We're looking through 15 crystals of space group P3m1 for a band gap of 3.5 eV, with a tolerance of 0.1 eV. The band gap of each candidate is calculated with HSE06@PBE in GPAW as we go. Just so it's clear where the structures come from, they had been relaxed with PBE beforehand, not with the method used for these values. For every candidate, we already know the mean atomic mass, listed here:

```
candidate,mean atomic mass (u)
Al3InN4,31
Mg8SeS7,31
Ca2Zn2SeS3,48
Zn4Te2SeS,78
Zn2CdSe3,80
Be3HgS4,44
YAl2GaN4,34
RbLiSO,35
Cs3BiSbI9,134
YBiO3,69
Ga3InP4,56
LaAgSO,74
CdPbSe2,119
Zn3Te2Se,88
Al3InP4,40
```

Here is what guides the choice: among crystals of space group P3m1, a higher mean atomic mass mostly goes with a smaller band gap, going by earlier results.

Our first calculation is for CdPbSe2, which comes to 1.5 eV.

This undershoots. The search turns to RbLiSO, whose mean atomic mass is lower at 35 u. The result is 2.1 eV.

The result lies below the target. The next candidate therefore has a lower mean atomic mass, namely Mg8SeS7 at 31 u, and gives 3.5 eV.

Here we have it: this crystal is the one we wanted.